Finding the share of Al replaced by Sn that gives AlP (wurtzite) a chosen lattice parameter c

We want the share of Al replaced by Sn at which AlP (wurtzite) has a lattice parameter c of 6.4021 Å, give or take 0.0060 Å, and find it with PBE in CP2K 2026.2. The set of possible runs is fixed: 0, 5.56, 12.5 and 25 %.

The search begins with a run at 0 %, giving 6.3851 Å.

The first run used the setting at one end of the range, and its value came out too low. That leaves only the settings on one side, so 5.56 % is tried next. It gives 6.4001 Å. The target is reached at 5.56 %, with a value of 6.4001 Å. The search took two runs.